The aim is to find the share of In replaced by Ga at which InN (zinc blende) has a longitudinal speed of sound of 5.7 km/s, within 0.1 km/s. The longitudinal speed of sound is calculated with SevenNet-l3i5+D3(BJ) in SevenNet. Calculations are available only at 0, 25, 50, 75 and 100 %.

We start at 100 %, which gives 7.0 km/s. Settings on only one side remain after the first run, at an extreme setting, returned a value that is too high. Running 75 % next gives 6.5 km/s.

Drawing a straight line through the last two results gives about 35 % for the target. We use 25 %, the nearest available setting, and obtain 5.7 km/s. The target value 5.7 km/s is reached within the tolerance, which ends the search.